**Finding the pressure that gives SrO (rock salt) the density we want**

The question here is simple: which pressure gives SrO (rock salt) a density of 5.32 g/cm³, to within 0.03 g/cm³? We answer it step by step with PBEsol calculations in VASP. Each calculation has to use one of the settings listed here: 0, 3, 6, 9 and 12 GPa.

Starting at 0 GPa, we obtain 5.09 g/cm³. At the moment the value is too low. It helps to recall that pressure raises the density. Following this, we choose 6 GPa, and the result is 5.38 g/cm³. Because the target sits between the results at 0 GPa and 6 GPa, we run at 3 GPa next. The result is 5.24 g/cm³. Neither 3 GPa nor 6 GPa gives a result within the tolerance, even though the target of 5.32 g/cm³ lies between them and they are adjacent settings. The closest result is 5.38 g/cm³, from 6 GPa. If we join the two results with a straight line, the target is reached at about 4.7 GPa.